**Finding the share of Si replaced by Ge at which Si2N2O (Cmc2_1) reaches a target lattice parameter b**

We look for the share of Si replaced by Ge at which Si2N2O (Cmc2_1) has a lattice parameter b of 5.62 Å. A difference of 0.01 Å is allowed. The runs use PBEsol in the unnamed plane-wave code. We can only run the calculation at 0, 25, 50, 75 and 100 %. No other settings are available.

We begin with 100 % and obtain 5.78 Å. The first run used the setting at one end of the range, and its result was too high. Only settings on one side remain. The next run uses 75 % and gives 5.71 Å. A straight line through the last two runs reaches the target at about 43 %. The nearest available setting is 50 %. It gives 5.64 Å. We moved the right way but not far enough. At 25 % we get 5.58 Å. There is no setting between 25 % and 50 %. The target, 5.62 Å, falls between their results, but neither is close enough. The best we can do is 50 %, which gives 5.64 Å. If the value changed linearly between the two, it would reach the target at about 42 %.

Each run is shown below, in the order in which it was made.

| share replaced (%) | b (Å) |
|---|---|
| 100 | 5.78 |
| 75 | 5.71 |
| 50 | 5.64 |
| 25 | 5.58 |